## How to tune the mean nearest-neighbour distance of NaCuO (I4/mmm) through the biaxial strain in the (001) plane

We look for the biaxial strain in the (001) plane at which NaCuO (I4/mmm) has a mean nearest-neighbour distance of 2.0027 Å. A result within 0.0002 Å of this counts as a match. All runs use PBEsol in VASP. It helps to know from the start that runs are possible only at -1, 0, +1 and +2 % and at no setting in between.

As a starting point we choose -1 %, and the calculation gives 1.9888 Å.

At this point the result is too low. Here a basic fact helps us: stretching a crystal usually moves its atoms apart. Following it, we choose 0 % for the next run and obtain 2.0026 Å.

That result lies within the tolerance, and we can stop here. The search took two runs.